For ZrTaSiC (R3m), the pressure is sought at which the lattice parameter a comes to 3.1966 Å (within 0.0020 Å). Calculations with PBEsol in SIESTA were used for this. Apart from 0, 3, 6 and 9 GPa, no settings are accessible to the runs.

The first run, at 3 GPa, gives 3.1813 Å.

The value so far is too low. Since pressure usually shortens the lattice parameters, the next run uses 0 GPa, which gives 3.1980 Å.

With this, the tolerance is satisfied and the search was stopped.

Interpolating between the runs, a value of exactly 3.1966 Å is estimated at about 0.25 GPa.